Selecting a crystal with a set elastic constant C11 from crystals that contain bromine

The search covers 12 crystals that contain bromine and looks for an elastic constant C11 of 25 GPa within 2 GPa. Each candidate is calculated in turn with SevenNet-0 in SevenNet.

Each candidate's mean nearest-neighbour distance, as obtained in earlier calculations, is given here.

```
candidate	structure	mean nearest-neighbour distance (Å)
CsRb3I2Br2	I4/mmm	3.627
Cs2Sr2BrCl5	I4/mmm	3.113
RbCdBr3	cubic perovskite	3.019
Mg8As4Br3Cl	R-3m	2.756
K4HBr3	P4/mmm	3.185
K6IBrO2	P4/mmm	2.877
K2IBr	P4/mmm	3.596
Cd3Br4F2	I4/mmm	2.458
Na3BrCl2	P-6m2	2.888
Mg8As4BrCl3	R-3m	2.737
CsTlBr3	cubic perovskite	3.181
Cs3PBr6	Fm-3m	2.967
```

For crystals that contain bromine, the elastic constant C11 is mostly lower where the mean nearest-neighbour distance is larger, according to earlier results. The next candidate is chosen on this basis.

First, Na3BrCl2 is calculated. Its elastic constant C11 is 36 GPa. Next, with a larger mean nearest-neighbour distance: Cs2Sr2BrCl5 (3.113 Å), giving 34 GPa. This is too high, so the next candidate has a larger mean nearest-neighbour distance: K4HBr3, with 3.185 Å. It gives 25 GPa. The search stops here, since this crystal matches 25 GPa.